We look for the pressure at which the density of Ge5C7 (Cm) equals 5.01 g/cm³, allowing a tolerance of 0.02 g/cm³. The answer comes from calculations with PET-OMat-S in UPET. Keep in mind that runs exist only for 0, 2, 4 and 6 GPa, so the answer must be one of these settings.

The first run, at 0 GPa, gives 4.85 g/cm³. Because pressure raises the density, a result that is too low tells us which side to search on. The next run uses 4 GPa and gives 5.05 g/cm³. The results at 0 GPa and 4 GPa bracket the target. A run at 2 GPa, in between, gives 4.95 g/cm³. No available setting meets the target. Of the neighbouring settings 2 GPa and 4 GPa, whose results bracket 5.01 g/cm³, neither is close enough, and 4 GPa comes nearest with 5.05 g/cm³. Linear interpolation between them puts the target at about 3.2 GPa.